# Dependence of the band gap of K2TaNbO6 (P4/mmm) on strain along [100] under uniaxial stress

This section locates, by LDA calculations in the unnamed plane-wave code, the strain along [100] under uniaxial stress for which the band gap of K2TaNbO6 (P4/mmm) equals 1.512 eV within 0.005 eV. Calculations are available only at 0, +1.5, +3 and +4.5 %.

Starting at 0 %, we obtain 1.613 eV. At the extreme setting the first result was too high, which leaves settings on one side only. The next run, at +3 %, gave 1.548 eV.

A straight line through the two most recent points meets the target near +4.7 %. The run at +4.5 %, the nearest possible setting, yields 1.512 eV. The result meets the target of 1.512 eV within the tolerance, ending the search after three runs.